Adjusting the thickness of a film with (11-20) faces to set the minimum direct gap of ZnCdTe2 (P3m1)

We determine, through calculations with PBE in VASP, the thickness of a film with (11-20) faces at which the minimum direct gap of ZnCdTe2 (P3m1) equals 1.50 eV within 0.04 eV. Only the settings 4.5, 6.8, 9 and 11.3 Å were available for the calculations, and any answer must be drawn from them.

The search opens with a run at 6.8 Å, which gives 1.90 eV. The result lies above the target, and with only one run the direction is unknown, so a second run follows at 4.5 Å, giving 2.38 eV.

The direction was wrong, so the next run is placed on the other side, at 11.3 Å, and gives 1.52 eV. This meets the target of 1.50 eV within the tolerance, and the search stops.